Calculations with PET-OMat-S in UPET 0.3.1 are used to track down the biaxial strain in the (001) plane at which the in-plane stress of Al2PbS4 (Cccm) comes to -1.90 GPa, allowing a margin of 0.20 GPa. Because runs can only be performed at -2, -1, +1 and +2 %, the question comes down to choosing among these settings.

Starting at +1 %, the calculation returns 0.84 GPa. It is known that more stretching needs more tensile stress. Since the value found so far is too high, the search shifts accordingly to -2 %, where the result is -1.83 GPa. This is within the tolerance of the target value, so no further runs are needed.